### Setting the band gap of BaTe (rock salt) through the choice of uniaxial strain along z

For BaTe (rock salt), the uniaxial strain along z giving a band gap of 1.32 eV within 0.01 eV is located with PBEsol calculations in the unnamed code. The accessible settings are limited to -3, -0.5, 0, +1, +2 and +2.5 %.

At +2.5 %, the first run yields 1.50 eV. The first run, at the limit of the available settings, gave too high a value. Only the settings on one side are left, and 0 % is tried next: 1.46 eV.

Since the last step fell short, the run at −0.5 %, further in the same direction, follows and gives 1.44 eV. A straight line through the last two runs reaches the target at about −3.50 %. The nearest available setting, −3 %, gives 1.32 eV. The target of 1.32 eV is thus met within tolerance, after four runs.